Which of the 11 films with (001) faces has an ionisation energy of 4.4 eV? A result within 0.1 eV is accepted, and the ionisation energy is obtained for each candidate separately from PBE calculations in SIESTA 5.4.2. The geometries were taken from an earlier relaxation carried out with PBEsol. Earlier calculations give the band gap of the candidates, which is tabulated below.

| candidate | crystal structure | film | band gap (eV) |
|---|---|---|---|
| BaLa2ZrO6(001) | P2_1/c | 12.0 Å | 3.0 |
| RuWO4(001) | P-42_1m | 11.3 Å | 0.2 |
| SiSn(001) | Pmma | 6.0 Å, H-capped | 1.1 |
| LaScO3(001) | Pnma | 11.3 Å | 3.7 |
| LiBr(001) | – | 14 Å, Li at the surface | 5.3 |
| NaVO3(001) | C2/c | 5.5 Å | 3.3 |
| ZrS2(001) | P2_1/c | 6.2 Å | 1.2 |
| WPbO4(001) | I4_1/a | 6.0 Å | 2.6 |
| ZnSnO3(001) | C2/m | 22.6 Å | 1.7 |
| CaMoO4(001) | I4_1/a | 8.5 Å | 3.3 |
| Sc2InN3(001) | – | 10 Å, Sc at the surface | 0.7 |

Among films with (001) faces, a larger band gap has mostly been found to go with a higher ionisation energy. The choice of candidates is guided accordingly.

1. For CaMoO4(001), taken first, the ionisation energy comes out as 7.2 eV.
2. The value lies above the target. A candidate with a smaller band gap is therefore needed, and Sc2InN3(001), with 0.7 eV, is calculated, giving 3.4 eV.
3. A straight-line estimate gives a band gap of approximately 1.4 eV for the target. Of the candidates left, ZrS2(001) lies nearest, at 1.2 eV, and a value of 6.4 eV is found.
4. The linear estimate from the last two results is a band gap of about 0.9 eV. Since SiSn(001), at 1.1 eV, is the closest candidate remaining, it is calculated next, giving 4.9 eV.

On the basis of the results obtained and the rule used to guide the search, the required crystal is expected to have a band gap between 0.7 eV and 1.1 eV. None of the candidates not yet calculated falls within this interval. The closest value found is that of SiSn(001), 4.9 eV, and the search is therefore ended after four runs.